Selection of a crystal with a specified electron affinity from films with (11-20) faces that contain sulfur

The question addressed was which of 8 films with (11-20) faces that contain sulfur attains an electron affinity of 3.38 eV, within 0.03 eV. The electron affinity was calculated successively for single candidates, using PBE+D3(BJ) with CP2K. Structural relaxation had been performed with PBEsol before the calculations reported here. For each candidate, the band gap was determined in earlier calculations. These values are listed in the following table.

| candidate | crystal structure | film | band gap (eV) |
|---|---|---|---|
| Zn3HgS4(11-20) | P3m1 | 3.9 Å | 2.56 |
| ZnSiCS(11-20) | R3m | 6.6 Å | 1.12 |
| Cd2HgSeS2(11-20) | P3m1 | 6.3 Å | 1.42 |
| Hg2SeS(11-20) | P3m1 | 6.4 Å | 1.28 |
| Zn2SeS(11-20) | R3m | 7.8 Å | 2.24 |
| Zn3TeSeS(11-20) | P3m1 | 8.1 Å | 2.00 |
| CdZnS2(11-20) | R3m | 5.9 Å | 2.09 |
| ZnS(11-20) | wurtzite | 5.7 Å | 2.87 |

The selection is guided by earlier results for films with (11-20) faces that contain sulfur, in which a larger band gap mostly went with a smaller electron affinity.

The search was started with Zn2SeS(11-20). Its electron affinity was found to be 3.62 eV.

Since the last result was too high, a candidate with a larger band gap was taken. For Zn3HgS4(11-20) (2.56 eV), 3.61 eV was obtained.

The value exceeds the target. Accordingly, ZnS(11-20), whose band gap is larger at 2.87 eV, was calculated next and yielded 3.37 eV.

The target of 3.38 eV is thus met within the tolerance, and the search is concluded after three runs.